The question addressed here was at which biaxial strain in the (100) plane the volume per atom of Sn4SeS7 (Cm) would equal 22.19 Å³ to within 0.07 Å³. It was answered with SevenNet-l3i5+D3(BJ) calculations in SevenNet. The grid of settings comprised -3, -1.5, 0, +1.5 and +3 % only.

The first run, at +1.5 %, gave 23.37 Å³. Because stretching a crystal usually gives it more volume, and the result up to that point was too high, 0 % was chosen next. It gave 23.07 Å³. A straight line through the last two runs reached the target at about -4.4 %. The nearest available setting was -3 %, which gave 22.24 Å³. The result met the target of 22.19 Å³ within the tolerance, so no further runs were made.